We seek the biaxial strain in the (0001) plane at which Cd2HgSeS2 (P3m1) has a density of 5.76 g/cm³, to within 0.01 g/cm³, and determine it with PBE calculations in VASP. Only a discrete set of settings can be examined here, namely -0.8, 0, +0.8 and +1.6 %.

The first run, at 0 %, gives 5.70 g/cm³. It helps here to recall that stretching a crystal usually lowers its density. The value obtained so far is too low, so the next run uses −0.8 %, on the side this indicates, and yields 5.75 g/cm³. The result meets the target of 5.76 g/cm³ within the tolerance, which ends the search after two runs.